I want to know at what biaxial strain in the (0001) plane the strain normal to the plane of GeSnO4 (P-3m1) comes to 0.91 %, within 0.20 %, and I determine this from LDA calculations run in the unnamed code. My runs are limited to -2, -1, +1 and +2 %.

At +2 % the result is -1.73 %.

Status: the value is too low. From physics, a crystal that is stretched in a plane usually gets thinner across it. I therefore ran -1 % next, which returned 0.99 %.

That meets the target within tolerance. I ended the search after two runs.